Using PET-OMAD-S in UPET, we looked for the pressure at which the volume per atom of CuPt (R-3m) equals 12.69 Å³ to within 0.03 Å³. The calculations can only be carried out at 0, 3, 6, 9 and 12 GPa, so the answer has to come from among these settings.

Starting from 0 GPa, the result is 13.38 Å³.
Our current value is too high. Physics points the way here: pressure lowers the volume per atom. Following that, we moved to 3 GPa and obtained 13.19 Å³.
A straight line through the last two runs reaches the target at about 10.9 GPa. The nearest available setting is 12 GPa, and it gives 12.71 Å³.
This lies within the tolerance of the target, so the search ends here, after three runs.